Finding the biaxial strain in the (0001) plane for a set maximum zone-centre phonon frequency without LO shift in LaMg2Te3F (P-6m2)

Here, PBEsol calculations in Quantum ESPRESSO 7.5 locate the biaxial strain in the (0001) plane that gives LaMg2Te3F (P-6m2) a maximum zone-centre phonon frequency without LO shift of 273.59 cm⁻¹ to within 0.50 cm⁻¹. Runs are possible at 0, +0.8, +1.6 and +2.4 % only.

The initial setting is +0.8 %, and the result is 278.77 cm⁻¹.

That exceeds the target. To learn which way to go, a second run at +2.4 % follows and returns 273.48 cm⁻¹. This meets the target of 273.59 cm⁻¹ within the tolerance, so no further run follows.